The aim was to find the strain along [010] under uniaxial stress at which the volume per atom of MnCdTe2 (Cm) came to 31.55 Å³, within 0.01 Å³. The runs used PBEsol in GPAW 26.7.0. Only a fixed set of settings was available for the simulations: -1.5, -0.75, 0, +0.75 and +1.5 %.

Starting at +0.75 %, the calculation returned 31.49 Å³.

With the current value too low, the search drew on a basic fact: stretching a crystal usually gives it more volume. Following it, the next run was made at +1.5 % and gave 31.55 Å³.

With that, the target of 31.55 Å³ was met, and the search stopped.